Calculations with PET-MAD-S 1.6+D3(BJ) in UPET locate the biaxial strain in the (001) plane at which the volume per atom of In2AsP (P-4m2) comes to 26.876 Å³, accepting a deviation of 0.040 Å³. We compute this quantity only at -1.2, 0, +1.2 and +2.4 %.

The first run, at 0 %, gives 26.652 Å³.

With the current value too low, we turn to +1.2 %, because stretching a crystal usually gives it more volume. This run yields 26.895 Å³.

This result lies within the tolerance, and the search ends.